Calculations with MACE-MPA-0+D3(BJ) in MACE 0.3.16 determine at which biaxial strain in the (0001) plane the minimum optical phonon frequency of ZnCdO2 (P3m1) comes to 66 cm⁻¹ within 1 cm⁻¹. The available settings are limited to -1, 0, +1 and +2 %.

We start at −1 % and obtain 59 cm⁻¹. The result at the extreme setting lies below the target, which leaves settings on a single side. Of these, 0 % is the next to run, and it returns 62 cm⁻¹. The last two runs define a straight line that meets the target at about +1.3 %. We therefore calculate at +1 %, the nearest option, which gives 66 cm⁻¹. The search therefore ends after three runs, since the result falls within the tolerance.

The following table collects every run from this section, in the order of execution.

| strain (%) | min. optical phonon at Γ (cm⁻¹) |
|---|---|
| −1 | 59 |
| 0 | 62 |
| 1 | 66 |